This part of the work searches over biaxial strain in the (111) plane for Ge3N4 (Fd-3m) until its mean nearest-neighbour distance matches 1.901 Å to within 0.002 Å, using LDA calculations in GPAW. The available settings are -1, 0, +1 and +2 %, and nothing in between can be run.

At 0 %, the starting point, the result is 1.914 Å. So far the result is too high. Since stretching a crystal usually moves its atoms apart, we moved to -1 % next, and that gave 1.902 Å. With that inside the tolerance, we can stop. The search used two runs altogether.